Question: at which share of Th replaced by Gd does the volume per atom of ThFe3 (R-3m) reach 14.194 Å³, within 0.040 Å³? Calculations with PBEsol in the unnamed plane-wave code answer it. Runs are possible only at 0, 33.3, 66.7 and 100 %.

The first run, at 33.3 %, gives 14.830 Å³. Too high. One run gives no direction, so the second is at 66.7 %, giving 14.538 Å³.

Moving further in the same direction, to 100 %, gives 14.218 Å³. That is close enough to the target of 14.194 Å³, and the search stops after three runs.